The question is at what biaxial strain in the (0001) plane the minimum direct gap of RbKSn2O3 (R-3m) equals 0.956 eV, give or take 0.005 eV. Each run is a PBEsol calculation in VASP 6.6.1. The available settings are -1, -0.5, 0, +0.5 and +1 %, and no others.

Run one is at 0 % and yields 0.910 eV. That is too low. One run alone does not tell which way to go, so the next is at −1 %. It gives 0.864 eV. A linear estimate from the last two points puts the target near +1.00 %. We run the closest available setting, +1 %, and get 0.956 eV. That matches 0.956 eV within the tolerance, so no more runs are needed.